The question here is which of 11 crystals that contain silicon has a mean nearest-neighbour distance of 2.4079 Å, to within 0.0200 Å. I calculated the mean nearest-neighbour distance of the candidates one after another with LDA, using SIESTA 5.4.2. For all candidates the mean atomic mass is available beforehand. I list it in the following table.

```
candidate              mean atomic mass (u)
Si3C (P-4m2)                             24
Ni3Mo3SiGe2 (P-6)                        71
CoSiGe (half-Heusler)                    53
CoNi3Si3Ge (Pm)                          49
SiGe9 (Imm2)                             68
NiPtSi2 (Pmn2_1)                         77
IrSi (Pnma)                             110
ZrSi3Ge2C2 (P3m1)                        43
Si2Te (Cmcm)                             61
Li2SiO3 (Cmc2_1)                         15
HfTi2WSi4 (Pm)                           71
```

Among crystals that contain silicon, a higher mean atomic mass has in earlier calculations mostly gone together with a larger mean nearest-neighbour distance, and I relied on this to choose the next candidate. I began with CoSiGe and found a mean nearest-neighbour distance of 2.3506 Å. Since the result is below the target, the next candidate was Si2Te, with a higher mean atomic mass of 61 u. This gave 2.4175 Å. The crystal thus meets the criterion, and the search was complete after two runs.